### The strain normal to the plane of AgAuF4 (I4/mcm) as we varied the biaxial strain in the (001) plane

What we set out to find was the biaxial strain in the (001) plane that brought the strain normal to the plane of AgAuF4 (I4/mcm) to -1.115 % within 0.200 %, using vdW-DF-cx calculations in SIESTA. Only the settings -2, -1, +1 and +2 % are admissible for the calculations.

We started at -2 % and got 2.142 %. At this point the value was too high. We knew that a crystal that is stretched in a plane usually gets thinner across it, so we moved to +1 %, which gave -1.063 %. This was close enough to -1.115 %, so no further runs were needed.